One of 12 films that contain silicon is wanted whose density of states near the Fermi level is 0.45 states/eV per atom within 0.02 states/eV per atom. The density of states near the Fermi level comes from WC runs in SIESTA, one crystal per run.

For every candidate, the mean nearest-neighbour distance is already available from previous calculations and is listed below.

```
candidate         crystal structure                     film  mean nearest-neighbour distance (Å)
ZrCuSiP(100)                 P4/nmm                    7.1 Å                               2.4280
Si3Sn3S2O10(010)                  –   10 Å, S at the surface                               1.9035
Nb3Si3GeAs2(100)                  –  10 Å, Ge at the surface                               2.5768
Nb3Si3SnAs2(100)                  –  10 Å, Sn at the surface                               2.5937
Si3C(11-20)                     R3m                    6.6 Å                               2.0009
PdSi(001)                      Pnma                    9.3 Å                               2.4292
CoNiSi2(010)                 Pmn2_1                   15.4 Å                               2.2697
PdPtSiGe(100)                Pmn2_1                    7.2 Å                               2.4200
Si7C(11-20)                    P3m1                    5.4 Å                               2.1793
Nb3GaSi3As2(100)                  –  10 Å, Ga at the surface                               2.5816
TiPdSi2(010)                 P2_1/m                    7.0 Å                               2.4269
Si2GeC(11-20)                  P3m1                    5.1 Å                               2.0076
```

Earlier results for films that contain silicon show that those with a larger mean nearest-neighbour distance mostly have a higher density of states near the Fermi level. This guides the choice of candidates. The first candidate is Si3Sn3S2O10(010), with a density of states near the Fermi level of 0.09 states/eV per atom. The result is below the target. We move to a larger mean nearest-neighbour distance and take PdPtSiGe(100) (2.4200 Å), which gives 0.39 states/eV per atom. A straight line through the last two results gives a target mean nearest-neighbour distance of about 2.5233 Å. Nb3Si3GeAs2(100), at 2.5768 Å, is the closest one left and yields 0.54 states/eV per atom. Linear estimate: mean nearest-neighbour distance ≈ 2.4827 Å. Closest remaining candidate: PdSi(001), at 2.4292 Å. Result: 0.46 states/eV per atom. This crystal is the one sought, and the search ends here.